## Choice of a crystal with a prescribed electron affinity from sheets that contain chlorine

Among 12 sheets that contain chlorine, one with an electron affinity of 4.01 eV, within 0.09 eV, was sought by calculating candidates in sequence with VASP and r2SCAN+rVV10. The structures used here had previously been relaxed with PBE+D3(BJ). Earlier calculations give the band gap for every candidate, as shown below.

```
candidate,form,band gap (eV)
CdCl2,"parallel, Cl over Cd",4.383
AlCl3,5 layers,5.845
ZnCl2,4 layers,4.963
VCl3,single layer,0.567
VClO,single layer,0.163
MgCdCl4,2 layers,4.762
HfNCl,single layer,2.593
TiCl3,2 layers,0.281
LiBiCl4,2 layers,3.253
InClO,single layer,3.208
CuCl,4 layers,2.528
LiGaCl4,2 layers,3.706
```

For sheets that contain chlorine, earlier results indicate that the electron affinity is mostly smaller where the band gap is larger. I chose the candidates accordingly. I began with ZnCl2, which gave 3.21 eV. This is too low, so I turned to a crystal with a smaller band gap: LiGaCl4, whose band gap is 3.706 eV. It gave 4.41 eV. A straight line through the last two results put the target at a band gap of about 4.125 eV. Of the remaining candidates, CdCl2 came nearest (4.383 eV) and gave 3.98 eV. With this result inside the tolerance, this crystal is the one sought, found after three runs.